Which of the crystals of space group Cc that contain oxygen has the wanted density

Calculations with PBEsol in Quantum ESPRESSO are used, one candidate at a time, to find which of 10 crystals of space group Cc that contain oxygen reaches a density of 6.52 g/cm³, allowing 0.10 g/cm³. The mean atomic mass of every candidate is already known and is listed below.

| candidate | mean atomic mass (u) |
|---|---|
| AlInO3 | 38.0 |
| SiGeSb2O | 72.0 |
| GaAuO3 | 62.9 |
| Li2MnO2F | 20.0 |
| PNO | 20.3 |
| LaYBe2O5 | 36.2 |
| Ga2PbO4 | 58.7 |
| TiSiN2O | 24.0 |
| SbNO | 50.6 |
| AsNO | 35.0 |

Earlier results for crystals of space group Cc that contain oxygen point to a tendency for the density to be higher when the mean atomic mass is higher, and the search makes use of this. The first candidate is AsNO, with a calculated density of 3.82 g/cm³. Since the result lies below the target, the next candidate should have a higher mean atomic mass. The crystal GaAuO3, with 62.9 u, gives 8.84 g/cm³. The last two results, taken on a straight line, point to a mean atomic mass of about 50.0 u, so SbNO is chosen, whose mean atomic mass of 50.6 u is closest among those left. It gives 4.17 g/cm³. By a linear estimate from the last two results, the target corresponds to a mean atomic mass near 56.8 u. The closest remaining candidate is Ga2PbO4 (58.7 u), which yields 6.47 g/cm³. With this the result falls inside the tolerance, which identifies the crystal that was looked for.